The aim was to find, among 12 crystals of space group P-6m2, a crystal whose maximum zone-centre phonon frequency without LO shift equals 192 cm⁻¹ to within 20 cm⁻¹. Each candidate was calculated in turn using PET-OMat-S in UPET 0.3.1. The mean atomic mass of every candidate is known in advance and is given in the following table.

```json
[
  {"candidate": "ScGa3C3", "mean atomic mass (u)": 41.5},
  {"candidate": "Ti6NbCrC4", "mean atomic mass (u)": 40.0},
  {"candidate": "In2Ni3Cu", "mean atomic mass (u)": 78.2},
  {"candidate": "LaCeRu2Sn2", "mean atomic mass (u)": 119.8},
  {"candidate": "LaInGe", "mean atomic mass (u)": 108.8},
  {"candidate": "Nb5VN6", "mean atomic mass (u)": 50.0},
  {"candidate": "TaWN2", "mean atomic mass (u)": 98.2},
  {"candidate": "DyFePd4", "mean atomic mass (u)": 107.3},
  {"candidate": "Nb4Se3S", "mean atomic mass (u)": 80.1},
  {"candidate": "RhRu3", "mean atomic mass (u)": 101.5},
  {"candidate": "TiPd6Si3Ge3", "mean atomic mass (u)": 76.0},
  {"candidate": "HfNbAl3C4", "mean atomic mass (u)": 44.5}
]
```

For crystals of space group P-6m2, previous calculations indicate that those with a higher mean atomic mass mostly have a lower maximum zone-centre phonon frequency without LO shift, and the next candidate was chosen on this basis.

Nb5VN6 was calculated first, with a maximum zone-centre phonon frequency without LO shift of 650 cm⁻¹. The result lies above the target. The next candidate, LaInGe, has a higher mean atomic mass (108.8 u) and gave 201 cm⁻¹. This crystal thus satisfies the target of 192 cm⁻¹ and concludes the search.